The question addressed here is at which biaxial strain in its plane the minimum optical phonon frequency of HfTe2 (single layer) reaches 61.4 cm⁻¹, within 0.5 cm⁻¹, and calculations with UPET at the PET-OMat-S level are used to answer it. It should be kept in mind that the available settings are limited to 0, +1, +2 and +3 %.

A calculation at +2 % provides the starting value of 53.7 cm⁻¹. This value is too low, and since a single run cannot show which direction to take, a second run is made at 0 %, giving 61.3 cm⁻¹. As this result falls within the tolerance around the target of 61.4 cm⁻¹, the search stopped at this point.